### Matching a target bulk modulus among crystals that contain nitrogen

The question was which of 11 crystals that contain nitrogen had a bulk modulus of 100.9 GPa, within 3.0 GPa. The bulk modulus was calculated for one candidate at a time with PBEsol+D3(BJ) in SIESTA.

Earlier calculations had given the mean nearest-neighbour distance for each candidate, listed in the table below.

```
candidate	structure	mean nearest-neighbour distance (Å)
Al2PN	P3m1	2.021
MgGeN2	R3m	1.882
InN	wurtzite	2.161
InAlN2	P3m1	1.950
Al3P2N	P3m1	2.127
Ga3AsPN	Imm2	2.204
GaN	wurtzite	1.943
AlGaPN	R3m	2.058
MgSnN2	P3m1	2.050
MgGeN2	P3m1	1.881
In3AsPN	Imm2	2.393
```

Earlier results for crystals that contain nitrogen showed that those with a larger mean nearest-neighbour distance mostly had a lower bulk modulus, and this guided the choice of candidates. The calculation for GaN, the starting candidate, gave 183.9 GPa. Since the value exceeded the target, the next candidate was Ga3AsPN, with a larger mean nearest-neighbour distance of 2.204 Å. Its result was 96.7 GPa. Taking a linear estimate through the two latest results, the target corresponded to a mean nearest-neighbour distance of about 2.191 Å. InN came nearest with 2.161 Å and gave 130.4 GPa. The search stopped at this point. Its guiding rule, applied to the results obtained so far, pointed to a mean nearest-neighbour distance between 2.161 Å and 2.204 Å. No untried candidate had a mean nearest-neighbour distance in that interval. The nearest value found was 96.7 GPa, for Ga3AsPN.